Which of 16 films with (11-20) faces that contain selenium has an ionisation energy of 4.26 eV, within 0.08 eV? To answer this, we run PBEsol calculations in CP2K, one candidate at a time.

Each candidate's band gap is known from earlier calculations. The values are as follows.

| candidate | crystal structure | film | band gap (eV) |
|---|---|---|---|
| BaTiSe3(11-20) | P3m1 | 6.8 Å | 1.282 |
| Sn3Te2Se(11-20) | P-3m1 | 8.7 Å | 0.367 |
| GeSnTeSe(11-20) | R3m | 10.5 Å | 0.328 |
| Pb2TeSe(11-20) | R-3m | 4.4 Å | 1.170 |
| CdHg2Se3(11-20) | P3m1 | 4.3 Å | 1.425 |
| ZnHgSeS(11-20) | P3m1 | 4.0 Å | 2.182 |
| La2MgHfSeO5(11-20) | – | 11 Å, Se at the surface | 2.701 |
| Zn5Se2S3(11-20) | R3m | 5.8 Å | 2.492 |
| ZnHg4Se5(11-20) | R3m | 8.5 Å | 0.750 |
| GaCuSeS(11-20) | P3m1 | 7.7 Å | 0.665 |
| Rb3Sr3Se2C3O7F3(11-20) | – | 8 Å, Se at the surface | 2.745 |
| Zn4Te2SeS(11-20) | P3m1 | 4.1 Å | 2.822 |
| CdSe(11-20) | NiAs type | 4.1 Å | 1.292 |
| SnPbSeS(11-20) | R3m | 6.4 Å | 0.269 |
| MgZn3Se2S2(11-20) | P3m1 | 3.9 Å | 2.991 |
| GeSb2Se4(11-20) | R-3m | 3.8 Å | 1.163 |

Earlier results show a trend for films with (11-20) faces that contain selenium. When their band gap is larger, their ionisation energy is mostly higher as well, so I let this guide the choice.

For the first candidate, GeSnTeSe(11-20), we obtain 4.48 eV.

With the result above the target, we turn to a smaller band gap. The candidate SnPbSeS(11-20) has a band gap of 0.269 eV and gives 4.24 eV.

This matches 4.26 eV within the tolerance, so the search ends here after two runs.